### Adjustment of biaxial strain in the (0001) plane to obtain a given volume per atom in KLiNb2O6 (R3m)

The search described here concerns the biaxial strain in the (0001) plane at which the volume per atom of KLiNb2O6 (R3m) attains 15.562 Å³, allowing a deviation of 0.040 Å³. It relies on calculations with r2SCAN, run in VASP. The set of permitted settings comprises -1.6, -0.8, 0, +0.8 and +1.6 % and nothing beyond these.

A first calculation is carried out at 0 % and returns 15.357 Å³.

The result so far is too low. The relation that stretching a crystal usually gives it more volume determines the side on which the search continues, and the calculation at +0.8 % yields 15.587 Å³.

With this result the target of 15.562 Å³ is met within the tolerance, and the search is complete.